Which of 14 crystals that contain tungsten has a Young's modulus of 243.34 GPa, within 10.00 GPa? To find out, the Young's modulus is calculated with PET-OMat-S in UPET for one candidate at a time.

Earlier calculations give the volume per atom of each candidate, as listed in the following table.

```
candidate  structure  volume per atom (Å³)
VWSi4           Cmmm                  13.3
TaAl6W          Cmmm                  15.6
AlIrWMo         Pmmm                  15.1
Mg2WMoO8          C2                  13.4
Ru6W          I4/mmm                  14.2
TiAl10W         P312                  15.8
TaNbW2          C2/m                  17.1
K2WSnO6        Fm-3m                  13.2
Ta2WC3         P-3m1                  11.0
W3MoO12         Cmmm                  14.2
NiWF6            R-3                  14.3
TaW2CN2         Amm2                  10.7
W5Mo2N7        P-6m2                  10.3
TaRe2WP4        Amm2                  14.7
```

Earlier results for crystals that contain tungsten show that those with a larger volume per atom mostly have a lower Young's modulus. This trend guides the choice of candidates.

We begin with W5Mo2N7, which gives 355.43 GPa.

With the last value too high, Ta2WC3 is taken next, as its volume per atom (11.0 Å³) is larger. The calculation yields 435.10 GPa.

Contrary to the rule of thumb, Ta2WC3 lies further from the target than the previous candidate. The volume per atom alone does not decide the outcome, and the search goes on. Being too high, the value points to a larger volume per atom. Accordingly, Ru6W (14.2 Å³) is calculated next, giving 367.30 GPa.

Above the target as it is, this result calls for a crystal with a larger volume per atom. The choice falls on TiAl10W, with 15.8 Å³, which gives 184.73 GPa.

Drawing a straight line through the last two points, one expects the target at a volume per atom of roughly 15.3 Å³. The nearest remaining crystal is AlIrWMo, with 15.1 Å³, which yields 253.04 GPa.

That matches the target of 243.34 GPa within the tolerance, so this is the crystal that was looked for.